Effect of biaxial strain in the (0001) plane on the volume per atom of SnS2 (CdI2 type)

At what biaxial strain in the (0001) plane does the volume per atom of SnS2 (CdI2 type) come to 22.614 Å³, within 0.030 Å³? Calculations with MACE-MPA-0+D3(BJ) in MACE answer this. The computed data cover only the settings -0.75, 0, +0.75 and +1.5 %.

Run one, at 0 %, gives 22.199 Å³. With the current value too low, the search moves to +1.5 %, because stretching a crystal usually gives it more volume. This setting gives 22.624 Å³. The result matches the target of 22.614 Å³ within the tolerance, so the search ends after two runs. The exact target of 22.614 Å³ corresponds, by interpolation, to about +1.465 %.